Search of crystals that contain oxygen for a given minimum direct gap

Among 13 crystals that contain oxygen, one with a minimum direct gap of 5.1 eV, within 0.2 eV, is sought. Candidates are calculated one at a time with mBJ in VASP. The structures used here are those relaxed with PBEsol.

Known mean atomic mass of the candidates:

```
candidate      structure  mean atomic mass (u)
Mg2SiGeO6             R3                    25
Li4Zr2SiGeO10      P-4m2                    26
InAgO2              R-3m                    64
Sr2ZrTiO6           P4mm                    41
Si3GeO8               C2                    24
KYHf2O6             Amm2                    58
Ta2O5               Cmmm                    63
ZrTiO4              P2/c                    34
LaAsO4            I4_1/a                    46
ZrSi2O6             C222                    27
Mg3Cd5O8            P3m1                    48
ZnCdSi2O6             R3                    33
YScAl2O6              R3                    28
```

Earlier results for crystals that contain oxygen show that a higher mean atomic mass mostly goes with a smaller minimum direct gap. This guides the choice among the candidates.

First candidate: Mg2SiGeO6, giving 6.8 eV.

The result is too high, so Sr2ZrTiO6 follows, with a higher mean atomic mass of 41 u. It yields 3.3 eV.

A straight line through the last two points calls for a mean atomic mass of about 33 u. ZnCdSi2O6, whose mean atomic mass is 33 u, comes nearest and gives 5.2 eV.

With the result inside the tolerance of the target, this crystal is the one sought. The search took three runs.